The question to be answered is which of 8 crystals that contain indium has a maximum zone-centre phonon frequency without LO shift of 611.6 cm⁻¹, within 20.0 cm⁻¹. The maximum zone-centre phonon frequency without LO shift is calculated for one candidate at a time with PET-MAD-S 1.6 in UPET 0.3.1. Earlier calculations provide the volume per atom for every candidate, as given in the following table.

```
candidate     structure  volume per atom (Å³)
Mg3In        Cu3Au type                22.174
YSc4InN6           P2/m                12.071
Ga2In4Sb3P3        P3m1                28.244
Ga2In2Sb3As        Pmm2                30.218
GaInSe2             R3m                25.384
InBN2              R-3m                 9.122
Al3GaIn2P6           Cm                22.123
GaIn3P4            Cmmm                19.884
```

For crystals that contain indium, earlier results indicate that the maximum zone-centre phonon frequency without LO shift is mostly lower where the volume per atom is larger. This trend is used in choosing the next candidate.

1. A first calculation is made for Mg3In, giving 249.3 cm⁻¹.
2. As the result is too low, InBN2 is taken next, its volume per atom of 9.122 Å³ being smaller. The calculation gives 602.1 cm⁻¹.

The crystal sought has thus been found, after two runs.